Search over strain along [001] under uniaxial stress for a chosen volume per atom of ZrGeTe (P4/nmm)

Which strain along [001] under uniaxial stress gives ZrGeTe (P4/nmm) a volume per atom of 21.621 Å³, within 0.020 Å³? Each run is an r2SCAN+rVV10 calculation in the unnamed code. Only the settings -2.4, -1.2, 0, +1.2 and +2.4 % are open for runs.

Initial setting +2.4 % gives 21.827 Å³. So far the result is too high. Because stretching a crystal usually gives it more volume, the search moves to +1.2 %. The result there is 21.735 Å³. From a linear estimate, the target lies at about -0.3 %. Running the nearest setting, 0 %: 21.635 Å³. This is within the tolerance, so the search ends.